Calculations with PBEsol, run in the unnamed code, are used to locate the biaxial strain in its plane at which the film height of TiGePTe2 (single layer) comes to 6.95 Å, with a tolerance of 0.01 Å. Calculations are available at -2, -1, 0, +1 and +2 % and at no other settings.

At 0 %, the starting point, the result is 6.83 Å. Because one result cannot indicate the direction, and this one lies below the target, a second point at +2 % is calculated. It comes out at 6.73 Å. According to a straight line through the two most recent results, the target lies at about -2.4 %. Since the nearest setting available is -2 %, the next run is made there and gives 6.95 Å. Since this falls within the tolerance, the search is complete.